Calculations with PBE in VASP are used to find, among 12 crystals of space group Fm-3m, one with a density of 6.22 g/cm³ within 0.20 g/cm³. Each calculation treats a single candidate. The following table lists the candidates together with the mean atomic mass of each, already known.

```
candidate  mean atomic mass (u)
KInW2O6                   61.76
Si6C                      25.79
NaTi2B6                   20.40
Ga7As                     70.37
TaSi3                     66.30
La2RuP6                   62.75
RbK15Cl16                 38.72
Ga3C                      55.29
PdSb3                    117.93
MnAl3                     33.97
ZnCl3                     42.93
HgS3                      74.19
```

The selection relies on a trend found earlier for crystals of space group Fm-3m: a higher mean atomic mass mostly accompanies a higher density. La2RuP6 is calculated first and gives 5.62 g/cm³. This is too low, so a crystal with a higher mean atomic mass is taken next: HgS3, with a mean atomic mass of 74.19 u. It gives 6.68 g/cm³. A straight line through the last two results places the target at a mean atomic mass of about 69.23 u. Of the remaining candidates, Ga7As comes nearest (70.37 u), and it gives 6.09 g/cm³. The crystal sought has thereby been found, after three runs in total.